**Finding the biaxial strain in the (0001) plane that gives CuSe (P6_3/mmc) its target mean nearest-neighbour distance**

This memo tracks a search: for CuSe (P6_3/mmc), what biaxial strain in the (0001) plane brings the mean nearest-neighbour distance to 2.3351 Å within 0.0030 Å? Each run uses PBEsol in VASP. For this study, runs are limited to -1.6, -0.8, 0, +0.8 and +1.6 %, with nothing in between.

At -1.6 %, the first result is 2.3198 Å. So far the result is too low. We know that stretching a crystal usually moves its atoms apart, so that points to 0 % as the next setting. It gives 2.3480 Å. From the last two runs, a linear estimate lands at about -0.73 %. The closest setting we can use is -0.8 %. Result: 2.3337 Å. The search ends here, since this is within the tolerance. Total: three runs.